Finding a crystal with a target lattice parameter c among crystals of the WC type

Our question is which of 12 crystals of the WC type has a lattice parameter c of 4.3579 Å, allowing a tolerance of 0.0900 Å. We calculate the lattice parameter c with MS2 in VASP, one candidate after another.

Before calculating anything, we collect the known mean atomic mass of every candidate in a table.

| candidate | mean atomic mass (u) |
|---|---|
| MgHf | 101.40 |
| InP | 72.90 |
| MoC | 53.98 |
| ZrHf | 134.86 |
| TaCo | 119.94 |
| CrN | 33.00 |
| AuPt | 196.03 |
| NbCo | 75.92 |
| WN | 98.92 |
| TiCo | 53.40 |
| TaN | 97.48 |
| HfV | 114.72 |

Earlier work on crystals of the WC type shows a trend that helps here, since a higher mean atomic mass tends to come with a larger lattice parameter c. Following this trend, we can pick the next candidate more sensibly.

1. To get started, we calculate CrN and obtain 2.5813 Å.
2. The result is too low. Following our rule, we turn to HfV, which has a higher mean atomic mass of 114.72 u, and obtain 4.3220 Å.

This crystal therefore meets the target of 4.3579 Å within the tolerance, and the search stops after two runs.